## Finding the biaxial strain in the (111) plane that gives AlN (zinc blende) the wanted minimum direct gap

We look for the biaxial strain in the (111) plane that gives AlN (zinc blende) a minimum direct gap of 3.93 eV, within 0.03 eV. Each run is a PBE calculation in Quantum ESPRESSO 7.5. You can run the calculation at -2, -1, 0, +1 and +2 %, but at no other setting.

Run 1 is at -2 %. We get 4.12 eV. The result of the first run, at an end setting, is too high. This leaves settings on one side only. So -1 % is the next choice. It gives 4.04 eV.

A straight line through the last two runs reaches the target at about +0.4 %. The nearest available setting is 0 %. It gives 3.94 eV. At 0 % we get 3.94 eV. This meets the target of 3.93 eV. It took three runs.